Which number of layers gives SnO (Pmn2_1) an electron affinity of 3.59 eV within 0.02 eV? Calculations with LDA in GPAW answer this. Before these calculations, the structures were relaxed with rVV10. No settings other than 1, 2, 3 and 4 layers can be run.

The search begins at 3 layers, with a result of 3.48 eV. The result falls short of the target. A run at 2 layers shows which way to move, giving 3.38 eV. The change was in the wrong direction. A run at 4 layers, on the opposite side, yields 3.58 eV. With 3.58 eV at 4 layers, the target of 3.59 eV is reached in three runs.